Among 12 crystals of three elements, we look for one with an effective hole mass of 1.21 mₑ, within 0.09 mₑ. Each candidate is calculated in turn with PBE+D3(BJ) in CP2K. Each crystal structure had been relaxed with PBEsol beforehand. The table lists the band gap of every candidate, taken from earlier calculations.

```
candidate  structure  band gap (eV)
ZnCd5S6           R3           1.30
Al3InAs4          Cc           1.28
Al3GaO6           Cm           3.89
Cd2As2O7        C2/m           1.65
GaB3P4         P-43m           0.46
Ga5As3P2         R3m           0.86
In7AsP6          R3m           0.33
Ga3BP4         P-43m           1.19
Si5SnC6           R3           2.56
K4ICl3         Pm-3m           4.66
Li2SeO4         Cmcm           3.54
K4I3Cl         Pm-3m           4.18
```

The choice of candidate follows a pattern seen earlier for crystals of three elements. Where the band gap is larger, the effective hole mass is mostly larger as well.

For Ga5As3P2, calculated first, the result is 0.13 mₑ. Too low. The next candidate should have a larger band gap, so we take Si5SnC6 (2.56 eV). Its result is 0.66 mₑ. Based on a straight line through the last two values, the target lies at a band gap of approximately 4.32 eV. The closest candidate not yet calculated is K4I3Cl, at 4.18 eV, and its result is 1.07 mₑ. Since the value falls short of the target, K4ICl3 follows, with a larger band gap of 4.66 eV. It yields 1.27 mₑ. The search stops here, since this crystal meets the requirement. It took four runs.